# Matching a required elastic constant C12 within crystals of space group R3

The aim is to find which of 13 crystals of space group R3 has an elastic constant C12 of 53 GPa, to within 5 GPa. The elastic constant C12 is calculated for one candidate at a time with MACE-MPA-0 in MACE. Previously calculated values of the volume per atom are as follows for each candidate.

| candidate | volume per atom (Å³) |
|---|---|
| Al4Ni3Pt | 13.0 |
| Co3RhSi4 | 11.4 |
| InCo4Ge3 | 13.3 |
| AlFeBi2O6 | 12.4 |
| Ni4Sb3S5 | 17.1 |
| Co8Si7Ge | 10.9 |
| TiAl2GaO6 | 9.5 |
| Ti2MnCdO6 | 11.8 |
| InFeBi2O6 | 14.1 |
| GaFeBi2O6 | 12.9 |
| Na2TaNbS6 | 22.2 |
| FeCo3Si4 | 10.7 |
| Ag2WSnS6 | 21.3 |

Earlier results for crystals of space group R3 show that those with a larger volume per atom mostly have a lower elastic constant C12, which guides the choice of candidate.

The first candidate is Ag2WSnS6, with an elastic constant C12 of 41 GPa. As the result is too low, the search moves to a smaller volume per atom, choosing InFeBi2O6 (14.1 Å³). This gives 107 GPa. The value is above the target. The next candidate has a larger volume per atom: Ni4Sb3S5, at 17.1 Å³, which gives 56 GPa. That matches the target of 53 GPa, and the search stops after three runs.